Our question is at what pressure the maximum zone-centre phonon frequency without LO shift of Al2SbP (R3m) reaches 447.01 cm⁻¹, allowing a tolerance of 3.00 cm⁻¹. To answer it, we run calculations with r2SCAN in the unnamed plane-wave code. Only 0, 2, 4, 6 and 8 GPa are available as settings for the runs, and any answer must be chosen from among them.

To get started, we calculate at 0 GPa and obtain 417.99 cm⁻¹. Since the first run sat at the edge of the available settings and its value was too low, all remaining candidates lie on one side. Of these, 4 GPa comes next, and it gives 445.55 cm⁻¹. That result is close enough to the target, 447.01 cm⁻¹, and the search ends after two runs.